**Tuning the volume per atom of Mn3Ir (P6_3/mmc) through the strain along [1-100] under uniaxial stress**

This study searches for the strain along [1-100] under uniaxial stress that brings the volume per atom of Mn3Ir (P6_3/mmc) to 11.93 Å³, to within 0.01 Å³, using PBE calculations in VASP. Only the settings 0, +1.5, +3 and +4.5 % were available for the runs.

Starting from 0 %, the first result is 11.68 Å³. At this point the result is too low. It is known that stretching a crystal usually gives it more volume. This points the search toward +1.5 %, where the value is 11.76 Å³. A linear estimate from the last two results places the target near +4.7 %, so the next run is at +4.5 %, the closest available setting. It yields 11.93 Å³. This meets the target of 11.93 Å³ within the tolerance, so the search stops after three runs.